Choosing from crystals of space group Cm that contain arsenic by density

The target is a density of 3.92 g/cm³, within 0.05 g/cm³, among 11 crystals of space group Cm that contain arsenic. Each candidate's density is calculated in turn with AM05 in SIESTA 5.4.2. For every candidate, the mean atomic mass is known in advance:

| candidate | mean atomic mass (u) |
|---|---|
| Ga2AsP | 61.3 |
| In2AsP | 83.9 |
| Bi3As | 175.5 |
| AlGa3As3N | 59.4 |
| Al3Ga3Sb2As4 | 69.4 |
| GaSb2AsP2 | 75.0 |
| AlGa3SbAs3 | 72.8 |
| Al2AsP | 40.0 |
| AlGa3As3P | 61.5 |
| Ga5AsP4 | 54.7 |
| Ga4SbAsP2 | 67.2 |

Among crystals of space group Cm that contain arsenic, a higher mean atomic mass has mostly gone with a higher density in earlier results. That guided the choice here.

For In2AsP, the first candidate, the result is 5.08 g/cm³. The result is above the target, so I took Ga5AsP4, with a lower mean atomic mass of 54.7 u. It gives 4.32 g/cm³. That is too high, so the next candidate has a lower mean atomic mass: Al2AsP, at 40.0 u. It gives 3.02 g/cm³. The search is done and did not find the crystal. Judging from the rule and the three runs made, it should have a mean atomic mass between 40.0 u and 54.7 u, and none of the candidates not yet tried lies between those values. Of what was computed, Ga5AsP4 came closest at 4.32 g/cm³.